This workflow searches for the strain along [001] under uniaxial stress that brings the density of states near the Fermi level of V7Ru (I4/mmm) to 0.95 states/eV per atom (tolerance 0.01 states/eV per atom). Each run is an r2SCAN calculation in the unnamed plane-wave code. Runs are possible at -4.5, -3, -1.5 and 0 % and at no other setting.

At 0 %, the initial run yields 1.09 states/eV per atom. The first run used a setting at the end of the available range, and its result was too high. Only settings on one side therefore remain, and the next to try is −1.5 %, which gives 1.06 states/eV per atom. The last step went the right way but not far enough, so the next run is at −3 %. It gives 1.01 states/eV per atom. A straight line through the last two runs reaches the target at about −4.8 %. The nearest available setting is −4.5 %, which gives 0.95 states/eV per atom. This lies within the tolerance, so the search ends.